This search goes through 12 crystals of three elements to find one with a Debye temperature of 213 K, within 20 K. The Debye temperature is calculated with SevenNet-l3i5 in SevenNet 0.13.0, one candidate at a time. The following table shows the mean atomic mass of each candidate, known in advance.

```
candidate           mean atomic mass (u)
Ho2ZnPd (P4/mmm)                     125
Pd6Si5Ge (P4mm)                       71
LiNi2Si (P6_3/mmc)                    38
GdGa3O6 (R3)                          46
CdCuO2 (R3m)                          52
NbSi7C8 (R3m)                         24
Mn3FeSb4 (P2/m)                       88
Nb2VB6 (R-3m)                         34
Cd3BN3 (P4/mmm)                       56
FePdSi4 (R-3m)                        46
LaLuF6 (P2/m)                         53
InNi2Bi (Pmn2_1)                     110
```

For crystals of three elements, earlier results show a common pattern: when the mean atomic mass is higher, the Debye temperature is mostly lower. Let's use that to pick candidates.

To start, we calculate Nb2VB6 and obtain 788 K. The value lies above the target. A crystal with a higher mean atomic mass is therefore next: InNi2Bi, whose mean atomic mass is 110 u. It gives 199 K. This is the crystal we were looking for, so the search is finished.